### Search among crystals that contain strontium for a set maximum zone-centre phonon frequency without LO shift

Using UPET 0.3.1 with PET-OMat-S, candidates among 13 crystals that contain strontium are calculated one by one until one has a maximum zone-centre phonon frequency without LO shift of 274.0 cm⁻¹, within 20.0 cm⁻¹.

Already available for all candidates is the mean atomic mass:

| candidate | structure | mean atomic mass (u) |
|---|---|---|
| Sr4In2PN | Amm2 | 78.14 |
| Sr2CoWS6 | Fm-3m | 61.04 |
| SrY2Si2 | P4mm | 64.32 |
| SrLi2 | cubic Laves | 33.83 |
| SrV2C2 | P4mm | 42.71 |
| Ba3Sr3Zn2N6 | P-6 | 63.55 |
| SrLi2Ga | R-3m | 42.81 |
| SrCaTaAlO6 | F-43m | 43.16 |
| SrZrPd2P2 | R3m | 75.61 |
| Sr2AgAuP2 | P-6m2 | 90.34 |
| SrMnF6 | Fm-3m | 32.07 |
| SrAlSn | P-6m2 | 77.77 |
| Sr4Sn3 | I-43d | 100.94 |

Guide for the choice: in earlier results for crystals that contain strontium, a higher mean atomic mass mostly comes with a lower maximum zone-centre phonon frequency without LO shift.

1. Run 1 is SrCaTaAlO6. Result: 860.1 cm⁻¹.
2. To bring the value down, Sr4Sn3 is chosen (mean atomic mass 100.94 u, higher). Result: 118.0 cm⁻¹.
3. By a straight-line estimate the target lies at a mean atomic mass of about 88.79 u. Next is Sr2AgAuP2 (90.34 u), the closest left: 231.5 cm⁻¹.
4. The last two results, joined by a straight line, point to a mean atomic mass of about 86.37 u. Taking Sr4In2PN, at 78.14 u, gives 340.1 cm⁻¹.

Stopping here. Between 78.14 u and 90.34 u is where the mean atomic mass of the wanted crystal should be, judging by the results and the search rule, yet every remaining candidate falls outside that range. Sr2AgAuP2 came closest, with 231.5 cm⁻¹. The target was 274.0 cm⁻¹.